### TaWN2 (P-6m2): finding the biaxial strain in the (0001) plane that gives a chosen density

The question here is at which biaxial strain in the (0001) plane the density of TaWN2 (P-6m2) reaches 15.460 g/cm³, within 0.030 g/cm³. We answer it with PET-OMat-S calculations in UPET 0.3.1. We were able to run the calculations at -3.6, -2.4, -1.2 and 0 %, and at no other settings.

A first calculation at 0 % gives a value of 15.252 g/cm³. Because stretching a crystal usually lowers its density, a result that is too low tells us which side of the range to try next. We therefore choose -1.2 % and obtain 15.473 g/cm³. This is within the tolerance of the target, so the search ends here. For reference, interpolation between the runs gives about -1.13 % as the setting for exactly 15.460 g/cm³.